Goal: a maximum zone-centre phonon frequency without LO shift of 217.7 cm⁻¹, within 20.0 cm⁻¹, among 12 crystals of space group R3m. One candidate per run, calculated with PBEsol in VASP.

The following mean nearest-neighbour distances come from earlier calculations on the candidates.

| candidate | mean nearest-neighbour distance (Å) |
|---|---|
| CdSiTeC | 2.1101 |
| AlTlP2 | 2.4195 |
| SrZrO3 | 2.1619 |
| Mg2Cd2HgS5 | 2.4854 |
| In5BiSb4 | 2.8317 |
| YAlN2 | 1.9888 |
| YAlAsP | 2.4767 |
| Al7Sb2As2P3 | 2.4370 |
| BeCdSeS | 2.2286 |
| Zn4HgTe5 | 2.6439 |
| Al7Sb2As4P | 2.4705 |
| ZnCuO2 | 1.9456 |

Among crystals of space group R3m, earlier results show that a larger mean nearest-neighbour distance mostly goes with a lower maximum zone-centre phonon frequency without LO shift. This guides the choice of candidates. First, In5BiSb4 is calculated. Its maximum zone-centre phonon frequency without LO shift is 175.6 cm⁻¹. This is too low, so the next candidate has a smaller mean nearest-neighbour distance: Zn4HgTe5, with 2.6439 Å. It gives 195.2 cm⁻¹. From a straight line through the last two runs, the target lies near a mean nearest-neighbour distance of 2.4283 Å. Al7Sb2As2P3 (2.4370 Å) is nearest among the rest and gives 448.8 cm⁻¹. Next, with a larger mean nearest-neighbour distance: Mg2Cd2HgS5 (2.4854 Å), giving 367.4 cm⁻¹. After four runs, the search stops with no crystal found. The results and the guiding rule place the required mean nearest-neighbour distance between 2.4854 Å and 2.6439 Å. None of the remaining candidates lies there, and the nearest value obtained is 195.2 cm⁻¹, for Zn4HgTe5.